The share of P replaced by N is adjusted until the lattice parameter a of ZrP (rock salt) lies within 0.030 Å of 5.256 Å. Each run uses PBEsol as implemented in VASP. Runs could be carried out at 0, 25, 50, 75 and 100 % and at no other setting.

The initial setting is 50 %. It gives 4.937 Å. The result lies below the target. To find the direction, a second run follows at 25 %, giving 5.097 Å. Drawing a straight line through the last two points places the target near 0 %. At 0 %, the nearest setting, the result is 5.237 Å. At 0 %, the value 5.237 Å lies within the tolerance. The search ends after three runs.

All runs are collected in the following table. They appear in the order in which they were carried out.

| share replaced (%) | a (Å) |
|---|---|
| 50 | 4.937 |
| 25 | 5.097 |
| 0 | 5.237 |